The aim is to find, among 9 crystals that contain nitrogen, one with a density of 9.426 g/cm³ (tolerance 0.200 g/cm³). Candidates are calculated one by one using PET-OMAD-S in UPET.

Each candidate's mean atomic mass, known in advance, is as follows.

| candidate | mean atomic mass (u) |
|---|---|
| Nb2CN (Pmmn) | 53 |
| MgZnSi2N4 (Pc) | 25 |
| HfZnN2 (P3m1) | 68 |
| Al4SbP2N (P-4m2) | 38 |
| GaInN2 (Cm) | 53 |
| Ta2NbCN2 (Pm) | 82 |
| Sr3CaZn2N4 (Amm2) | 49 |
| Mg3PN (Pnma) | 24 |
| CuSbN2 (I-42d) | 53 |

Earlier results for crystals that contain nitrogen show that those with a higher mean atomic mass mostly have a higher density, and this guided the choice of candidates.

Starting with GaInN2, the calculated density is 6.614 g/cm³.

To bring the value up, a candidate with a higher mean atomic mass is needed. HfZnN2, whose mean atomic mass is 68 u, gives 9.534 g/cm³.

The search ends with this crystal, whose result is within the tolerance.